**Picking one of the crystals that contain silicon by its longitudinal speed of sound**

The search runs over 11 crystals that contain silicon. The target longitudinal speed of sound is 5.225 km/s, within 0.100 km/s. One candidate at a time gets a MACE-MPA-0 calculation in MACE.

For each candidate, the mean atomic mass is already known. Here it is:

| candidate | structure | mean atomic mass (u) |
|---|---|---|
| Ni3PtSiGe3 | Pm | 77.1 |
| Pd3Pt3Si2Ge | P-6 | 114.8 |
| TiNi5Si2B | Amm2 | 45.4 |
| SiPbO3 | cubic perovskite | 56.7 |
| CoNiSi2Ge2 | R-3m | 53.2 |
| NiPdSiGe | Pmm2 | 66.5 |
| Mg4SiGeSn2O12 | R3 | 31.4 |
| HfPtSi | half-Heusler | 133.9 |
| HfTaSi2 | Pmmm | 103.9 |
| Y2Si3N4O3 | P-42_1m | 30.5 |
| CoNi2SiGe5 | Imm2 | 63.1 |

We can lean on earlier results for crystals that contain silicon. In those, the longitudinal speed of sound is mostly lower where the mean atomic mass is higher. So we pick candidates with that in mind.

1. Take HfTaSi2 first. It gives 4.554 km/s.
2. That is too low. So we want a crystal whose mean atomic mass is lower. We take Ni3PtSiGe3, with a mean atomic mass of 77.1 u. It gives 4.731 km/s.
3. Too low. We move to NiPdSiGe, whose mean atomic mass is lower at 66.5 u. That gives 4.650 km/s.
4. That is a step back. NiPdSiGe moved away from the target, against the trend. So the mean atomic mass alone does not decide it. We fell short. So we pick CoNiSi2Ge2, which has a lower mean atomic mass of 53.2 u. The result is 5.899 km/s.
5. Use the last two results for a linear estimate. It gives a mean atomic mass near 60.4 u. The best match left is CoNi2SiGe5, at 63.1 u, which gives 5.131 km/s.

That result falls inside the tolerance. The search ends here with this crystal, after five runs.